# Finding the biaxial strain in the (001) plane at which HfTiMoN3 (Imm2) reaches a given mean nearest-neighbour distance

At what biaxial strain in the (001) plane does the mean nearest-neighbour distance of HfTiMoN3 (Imm2) reach 2.162 Å, to within 0.001 Å? We answer this with calculations using PBE in VASP. In this exercise the calculations can be carried out only at the settings 0, +1, +2 and +3 %, so the answer must be chosen from among these values.

We begin at 0 % and obtain 2.155 Å. At this stage the value is too low. It is known that stretching a crystal usually moves its atoms apart, and so the setting +1 % should bring the value closer to the target. The run gives 2.163 Å. That is close enough to 2.162 Å to meet the tolerance, and the search is therefore finished.